Question: which of 10 crystals that contain selenium has a band gap of 3.9 eV, within 0.2 eV? The band gap is calculated for one candidate at a time, with PBE+D3(BJ) in GPAW. The crystal structures were relaxed beforehand with LDA.

Listed below is the mean atomic mass of every candidate, known in advance.

```
candidate  structure  mean atomic mass (u)
LiPSe2            Cm                  49.0
CuBSe2         I-42d                  58.1
Hg4TeSe2S       Amm2                 140.0
AlCu2BSe4        I-4                  60.1
Cd4PbSe5        Imm2                 105.2
InSbSe2       I4/mcm                  98.6
Zn4TeSe2S       Amm2                  72.4
Na4SeSO8        F222                  23.6
LiBiSe2         P4mm                  93.5
Na2SeO4         Fddd                  27.0
```

Guide for the choice: in earlier results for crystals that contain selenium, a higher mean atomic mass mostly comes with a smaller band gap.

For CuBSe2, taken first, the band gap is 1.6 eV. To bring the value up, Na2SeO4 is chosen (mean atomic mass 27.0 u, lower). Result: 3.8 eV. This is the crystal that was looked for, so the search stops here.